### Bi2Sb2Te3Se3 (single layer): finding the biaxial strain in its plane that gives the wanted film height

Here we look for a biaxial strain in its plane that brings the film height of Bi2Sb2Te3Se3 (single layer) to 7.617 Å. The tolerance is 0.010 Å. The runs use PBE in GPAW 26.7.0. Only a fixed set of settings can be run: -1.6, -0.8, 0, +0.8 and +1.6 %.

At +1.6 %, the first run gives 7.553 Å. The first run sat at one end of the settings, and the value was too low. There is nowhere to go but the other way. So the next run uses +0.8 %, which gives 7.613 Å. That falls within the tolerance. We are done after two runs.